**Screening crystals of space group Amm2 that contain oxygen for a given density**

This section asks which of 10 crystals of space group Amm2 that contain oxygen reaches a density of 3.4 g/cm³, to within 0.1 g/cm³. Candidates are calculated one by one with rigid-ion Morse in LAMMPS. The table below gives the known mean atomic mass for every candidate.

```
candidate   mean atomic mass (u)
SrCaZr2O6                   40.6
Zr3GeO8                     39.5
Li8GeSnO8                   20.8
ZnSiO3                      28.3
ZnGeO3                      37.2
MgZnGe4O10                  33.8
ZnSnO3                      46.4
Li8TiGeO8                   16.9
Ba3SrZr2O8                  57.9
Ca5ZnO6                     30.1
```

The choice of candidates rests on earlier results for crystals of space group Amm2 that contain oxygen. In these, the density is mostly higher where the mean atomic mass is higher.

1. The first calculation is for Li8TiGeO8. It yields a density of 2.8 g/cm³.
2. A result that is too low calls for a higher mean atomic mass. The candidate Li8GeSnO8 has 20.8 u. It yields 3.4 g/cm³.

The target was 3.4 g/cm³, and this result lies within the tolerance. This crystal is therefore the one that was sought.